The target was a transverse speed of sound of 3.01 km/s, with a tolerance of 0.04 km/s, and the candidates were 12 crystals that contain gallium. Each run used MACE-MPA-0 in MACE 0.3.16 and covered a single candidate. Earlier calculations had given the mean nearest-neighbour distance for every candidate. These values are collected in the following table.

\begin{tabular}{lrr}
\hline
candidate & structure & mean nearest-neighbour distance (Å) \\
\hline
GaCd2AgS4 & I-42m & 2.41 \\
AlGaInSb3 & P-4m2 & 2.72 \\
GaIn3SbP3 & Amm2 & 2.52 \\
ScGaCu2O4 & P312 & 1.91 \\
Mg2GaIn2Hg & Pm & 2.97 \\
Ga5As3P2 & Imm2 & 2.41 \\
AlGaIr2 & P4/mmm & 2.62 \\
TaGaC2 & R3m & 2.03 \\
GaRu2P & P2\_1 & 2.35 \\
Y3ScGaInN6 & Cm & 2.26 \\
Na2GaInS4 & I-4 & 2.45 \\
Ga2InB2Sb5 & R3m & 2.47 \\
\hline
\end{tabular}

Earlier data on crystals that contain gallium showed a larger mean nearest-neighbour distance mostly paired with a lower transverse speed of sound. The next candidate was chosen with this in mind.

The first candidate was Mg2GaIn2Hg, whose transverse speed of sound came out as 0.95 km/s. The value lay below the target, so the search moved to a smaller mean nearest-neighbour distance. For ScGaCu2O4, with 1.91 Å, the calculation gave 3.03 km/s. This crystal met the target within the tolerance, and the search ended after two runs.